## Finding the biaxial strain in the (001) plane that gives Y3NbO7 (Cmcm) the wanted volume per atom

So here's the problem: for Y3NbO7 (Cmcm), what biaxial strain in the (001) plane gives a volume per atom of 13.142 Å³, to within 0.020 Å³? We'll work it out with HSE06 calculations in the unnamed plane-wave code. Runs exist for 0, +0.8, +1.6 and +2.4 %. Those are the only settings we can pick from.

Starting at 0 %, the result is 12.984 Å³. The current value is too low. It is known that stretching a crystal usually gives it more volume. Following that, the next setting is +1.6 %, with a result of 13.278 Å³. A straight line through the last two results hits the target at roughly +0.86 %. The nearest setting to that is +0.8 %, which gives 13.129 Å³. So the result falls within the tolerance, and the search is finished after three runs.